Which of 13 crystals of the CsCl type has a density of 10.64 g/cm³, within 0.40 g/cm³? To find out, I calculated the density for one candidate at a time. I used WC in GPAW. The table below shows the known mean atomic mass of each candidate.

```json
[
  {"candidate": "LiMg", "mean atomic mass (u)": 16},
  {"candidate": "CoGe", "mean atomic mass (u)": 66},
  {"candidate": "InF", "mean atomic mass (u)": 67},
  {"candidate": "AlCo", "mean atomic mass (u)": 43},
  {"candidate": "ZrRh", "mean atomic mass (u)": 97},
  {"candidate": "PbSe", "mean atomic mass (u)": 143},
  {"candidate": "AuSn", "mean atomic mass (u)": 158},
  {"candidate": "CaSe", "mean atomic mass (u)": 60},
  {"candidate": "GaRu", "mean atomic mass (u)": 85},
  {"candidate": "VPt", "mean atomic mass (u)": 123},
  {"candidate": "CsF", "mean atomic mass (u)": 76},
  {"candidate": "LiCl", "mean atomic mass (u)": 21},
  {"candidate": "MgIn", "mean atomic mass (u)": 70}
]
```

Among crystals of the CsCl type, a higher mean atomic mass mostly goes with a higher density. This is known from earlier results. It helps us choose the next candidate.

1. For the first run, I chose CoGe. Its calculated density is 9.03 g/cm³.
2. The last result is below the target. So I looked for a higher mean atomic mass. GaRu has a mean atomic mass of 85 u and gives 10.50 g/cm³.

The result lies within the tolerance. This crystal is the answer, found after two runs.